At which pressure does the lattice parameter c of Rb2Te (P6_3/mmc) come to 7.3361 Å, within 0.0300 Å? The question is addressed by calculations with LDA, carried out in VASP. Because the runs were restricted to 0, 1.5, 3, 4.5 and 6 GPa, intermediate settings are not considered here.

Starting at 0 GPa, the calculation returns 7.5967 Å.
It is known that pressure usually shortens the lattice parameters. With the current value too high, the search therefore continues at 3 GPa, where the result is 7.1466 Å.
According to a linear estimate from the last two runs, the target lies at about 1.7 GPa. A run at the nearest available setting, 1.5 GPa, gives 7.3283 Å.
This meets the target: at 1.5 GPa the value is 7.3283 Å, close enough to 7.3361 Å, after three runs in total.